Calculations at the LDA level in the unnamed code were used to locate the strain along [010] under uniaxial stress at which MnFe3Ge8 (C222) attains a density of 8.25 g/cm³, to within 0.01 g/cm³. Runs can be carried out only at -2, -1, 0, +1 and +2 %, with no intermediate settings.

At 0 %, the initial run returns 8.30 g/cm³.

With the current value too high, the choice of the next setting follows from the fact that stretching a crystal usually lowers its density. Accordingly, +2 % is calculated next and yields 8.21 g/cm³.

The linear estimate based on the last two runs is about +1.1 %, and the closest setting that can be used, +1 %, gives 8.25 g/cm³.

This value is within the tolerance, so the search ends after three runs.